Which of 10 crystals that contain gallium has a formation energy of -0.47 eV/atom, within 0.06 eV/atom? This is answered by calculating the formation energy of one candidate at a time, with PBE in VASP 6.6.1.

The table below lists the mean atomic mass of each candidate, which was known before the search began.

| candidate | structure | mean atomic mass (u) |
|---|---|---|
| GaFe3O6 | R3 | 33 |
| AlGaAsN | I-4m2 | 46 |
| Mn3Ga2InNi6 | P-3m1 | 64 |
| HoGa2Co2 | Fddd | 84 |
| GaInFe2O6 | P-3m1 | 39 |
| Sc2GaBBi4 | P3m1 | 126 |
| MgAlGaSe4 | R3m | 62 |
| ScAlGa2In2N6 | Cm | 44 |
| GaSb2P3 | P3m1 | 68 |
| Sc2GaInN4 | C2 | 41 |

Within crystals that contain gallium, previous results show a link between the two properties: a higher mean atomic mass mostly means a higher formation energy. The next candidate is chosen with this in mind.

Sc2GaInN4 is calculated first, with a result of -0.81 eV/atom. Too low, so the next choice is Mn3Ga2InNi6, whose mean atomic mass is higher (64 u). The result is -0.22 eV/atom. The last result is too high, so a crystal with a lower mean atomic mass is next: AlGaAsN, whose mean atomic mass is 46 u. It gives -0.33 eV/atom. That is above the target. The next candidate therefore has a lower mean atomic mass: ScAlGa2In2N6, at 44 u, which gives -0.57 eV/atom. The search ends here without a match. Judging by the results so far and by the rule that guided the search, the wanted crystal should have a mean atomic mass between 44 u and 46 u, but none of the untried candidates lies in that range. The closest result was that of ScAlGa2In2N6, at -0.57 eV/atom.